We determine, with PET-MAD-S 1.6 in UPET, the biaxial strain in the (0001) plane at which Mg3Al2O6 (R3m) attains a mean nearest-neighbour distance of 1.9051 Å to within 0.0010 Å. The accessible settings are restricted to -1.6, -0.8, 0, +0.8 and +1.6 %.

The run at -0.8 % returns 1.9110 Å.

The current value is too high, and stretching a crystal usually moves its atoms apart. The search therefore moves to -1.6 %, with 1.9056 Å. This is within tolerance, and the search ends.